**Which of the crystals of three elements has the wanted transverse speed of sound**

The question is which of 10 crystals of three elements has a transverse speed of sound of 1.76 km/s, within 0.10 km/s. The transverse speed of sound is calculated for one candidate at a time with LDA in VASP. Earlier calculations already give the mean nearest-neighbour distance for every candidate. These values are collected in the following table.

```
candidate     structure  mean nearest-neighbour distance (Å)
Al2CoIr          P4/mmm                                2.481
Zn3CdTe4          P-43m                                2.630
PbClF            P4/nmm                                2.667
BeGeN2            I-42d                                1.783
Pb5SeS4          I4/mmm                                2.921
NbAlO4             Cmmm                                1.924
Sn2SeS             R-3m                                2.880
Ba2Pt3O8           R-3m                                2.093
AlAuO2             R-3m                                1.951
LiAlGe     half-Heusler                                2.564
```

For crystals of three elements, earlier results suggest that a larger mean nearest-neighbour distance mostly goes with a lower transverse speed of sound, and the choice of candidates follows this. Starting with Zn3CdTe4, the transverse speed of sound is 1.93 km/s. The result is above the target. I turn to a crystal with a larger mean nearest-neighbour distance, PbClF (2.667 Å), which gives 1.77 km/s. The search is complete after two runs, since this crystal is the one that was looked for.